**The lattice parameter a of WSnO5 (I4mm) as a function of pressure**

The aim is to find the pressure that brings the lattice parameter a of WSnO5 (I4mm) to 5.2926 Å within 0.0008 Å, using PET-OMAD-S calculations performed in UPET. The available runs are restricted to the settings 0, 1.5, 3 and 6 GPa.

The search starts at 0 GPa, where the result is 5.3082 Å. As the current value is too high and pressure usually shortens the lattice parameters, the search moves to 3 GPa. The result there is 5.2949 Å.

Since the last step did not go far enough, the setting is advanced to 6 GPa, which yields 5.2929 Å. This meets the target within the tolerance, and the search is concluded.

For reference, the complete sequence of runs is tabulated below.

| pressure (GPa) | a (Å) |
|---|---|
| 0 | 5.3082 |
| 3 | 5.2949 |
| 6 | 5.2929 |